## Which of the crystals that contain scandium meets a target effective hole mass

Here the question is which of 14 crystals that contain scandium reaches an effective hole mass of 1.341 mₑ, within 0.060 mₑ. We answer it by calculating one candidate after another with rVV10 in VASP. Earlier calculations supply the band gap for all candidates, and the table below lists them.

<table>
<tr><th>candidate</th><th>structure</th><th>band gap (eV)</th></tr>
<tr><td>ScAl3N4</td><td>P-43m</td><td>3.286</td></tr>
<tr><td>Sc2SnTe4</td><td>R-3m</td><td>0.415</td></tr>
<tr><td>ScGeSb3S7</td><td>P3m1</td><td>0.681</td></tr>
<tr><td>ScAl2In2N5</td><td>R3m</td><td>0.935</td></tr>
<tr><td>ScSbSe3</td><td>R3m</td><td>0.809</td></tr>
<tr><td>ScGe2SbSe5</td><td>P3m1</td><td>0.612</td></tr>
<tr><td>ScGeSnSbSe5</td><td>P3m1</td><td>0.510</td></tr>
<tr><td>ScGeSbS4</td><td>R3m</td><td>0.368</td></tr>
<tr><td>Sc3GeSbS7</td><td>P3m1</td><td>0.848</td></tr>
<tr><td>MgSc2Se4</td><td>R-3m</td><td>1.407</td></tr>
<tr><td>Sc2Ge2O5</td><td>P-3m1</td><td>1.067</td></tr>
<tr><td>ScGe2SbS5</td><td>P3m1</td><td>0.834</td></tr>
<tr><td>Sc2GeSb2Te7</td><td>P3m1</td><td>0.455</td></tr>
<tr><td>Sc4Te5Se</td><td>Cm</td><td>0.398</td></tr>
</table>

The search draws on a trend among crystals that contain scandium: in earlier results, those with a larger band gap mostly show a larger effective hole mass.

A calculation for Sc3GeSbS7, the first candidate, yields 0.724 mₑ. That is too low, so the next candidate has a larger band gap: MgSc2Se4, at 1.407 eV. It gives 1.365 mₑ. With this result, the search has found the crystal it looks for.